The task is to find the biaxial strain in the (0001) plane at which the volume per atom of Mg2PCl (R3m) reaches 25.4 Å³, within 0.1 Å³. Calculations with PBE in VASP answer this. Calculations are available only at -2.4, -1.2, 0, +1.2 and +2.4 %.

Run 1 is at 0 % and gives 26.0 Å³. A result that is too high calls for a change of setting. The change is chosen because stretching a crystal usually gives it more volume. −1.2 % is taken next. It yields 25.7 Å³. The straight line through the last two points gives −2.4 %. The nearest possible setting is −2.4 %. There the value is 25.4 Å³. The result matches the target of 25.4 Å³ within the tolerance. No further run is needed.